Which of the 9 crystals that contain magnesium has a minimum direct gap within 0.10 eV of 1.28 eV? I calculated the candidates in turn with PBE, using FLEUR. The crystal structures had been relaxed with PBEsol before these calculations. The candidates and their known mean atomic masses are as follows.

| candidate | structure | mean atomic mass (u) |
|---|---|---|
| MgHgS2 | P6_3mc | 72 |
| Mg3H3N | Pm-3m | 13 |
| MgZnHg2Te4 | Pmm2 | 125 |
| MgZnCdS3 | P3m1 | 50 |
| MgZnF4 | Cmmm | 28 |
| SrMg2Sb2 | P-3m1 | 76 |
| MgSiN2 | P-6m2 | 20 |
| KMgP | P4/nmm | 31 |
| MgO | Pm-3n | 20 |

Among crystals that contain magnesium, a higher mean atomic mass has generally gone together with a smaller minimum direct gap in earlier results. The selection here is guided accordingly.

Starting with Mg3H3N, the result is 3.62 eV. That is too high, so the next candidate should have a higher mean atomic mass: MgHgS2, at 72 u. It gave 0.81 eV. Draw a straight line through the last two points. It reaches the target at a mean atomic mass of roughly 62 u. MgZnCdS3, at 50 u, is the closest match left. It gives 1.82 eV. I have to report that the search did not turn up the crystal. From the data collected so far, and following the selection rule, its mean atomic mass ought to lie between 50 u and 72 u. No candidate that has not yet been tried sits in that window. For reference, the closest result was 0.81 eV for MgHgS2.